### VCuSeS (Pmm2): biaxial strain in the (001) plane needed for a chosen volume per atom

Target: a volume per atom of 20.364 Å³ for VCuSeS (Pmm2), within 0.009 Å³, to be reached by adjusting the biaxial strain in the (001) plane. Runs use PET-OMat-S in UPET 0.3.1. Runs are possible only at -1, -0.5, 0, +0.5 and +1 %.

The first run, at 0 %, gives 20.462 Å³.

Stretching a crystal usually gives it more volume. With the current value too high, that points to -0.5 %, which gives 20.416 Å³.

A straight line through the last two runs reaches the target at about -1.07 %. The nearest available setting is -1 %, which gives 20.369 Å³.

Close enough to 20.364 Å³, and the search stops here.